We calculate the maximum zone-centre phonon frequency without LO shift of 13 crystals that contain lead one by one with AM05 in SIESTA until one lands within 30 cm⁻¹ of 358 cm⁻¹. We have the mean atomic mass for all candidates in advance, as listed here.

| candidate | structure | mean atomic mass (u) |
|---|---|---|
| CaPb3 | Cu3Au type | 165 |
| CaSn2PbO6 | P4/mmm | 58 |
| BaPb3 | Cu3Au type | 190 |
| Si2Ge3Pb | I-4m2 | 80 |
| Ga4Pb | P4/nbm | 97 |
| HfPbO3 | cubic perovskite | 87 |
| PbTe | NiAs type | 167 |
| LaPb3 | Cu3Au type | 190 |
| Cu2PbS2 | I4/mmm | 80 |
| Pb2TeSe | R-3m | 155 |
| TaGe2Pb | Pmm2 | 133 |
| MgHfTiPbO6 | F-43m | 55 |
| PbBr2 | rutile | 122 |

For crystals that contain lead, earlier results link a higher mean atomic mass to a lower maximum zone-centre phonon frequency without LO shift in most cases, and the search follows this trend.

The search begins with PbBr2. Its maximum zone-centre phonon frequency without LO shift comes out at 145 cm⁻¹.

That is too low, so the next candidate has a lower mean atomic mass: Si2Ge3Pb, at 80 u. It gives 371 cm⁻¹.

That value meets the target, which identifies this crystal and ends the search.